The question is at which biaxial strain in the (0001) plane the band gap of ZrCdB2O6 (R-3) reaches 4.01 eV, to within 0.01 eV. We answer it by calculation with PBEsol in SIESTA 5.4.2. The calculations are limited to a fixed set of settings, namely -1, 0, +1 and +2 %, and no values in between are available.

The first run, at +2 %, gives 3.80 eV. The first run used a setting at one end of the available range, and its value came out too low. Only settings on one side remain, so the next run uses +1 %. It gives 3.92 eV. The straight line through the two most recent results crosses the target close to +0.3 %. So we run at 0 %, the nearest setting, and get 4.01 eV. With this the target of 4.01 eV is reached within the tolerance, and the search ends after three runs.